The task is to find the strain along [010] under uniaxial stress at which Sc2GeTe3Se (Imm2) has a band gap of 0.47 eV, within 0.01 eV. The runs use r2SCAN in GPAW 26.7.0. The set of possible settings is fixed. It consists of -1.6, -0.8, 0, +0.8 and +1.6 %.

First run: 0 %, giving 0.41 eV. This is too low. One run does not show the direction. A second run at +0.8 % gives 0.43 eV. From the last two runs, a straight line puts the target at about +2.40 %. At +1.6 % the value is 0.47 eV. That meets the tolerance, and the search stops after three runs.

Below is every run from the text above, in the order of calculation.

```
strain (%)  band gap (eV)
0                    0.41
0.8                  0.43
1.6                  0.47
```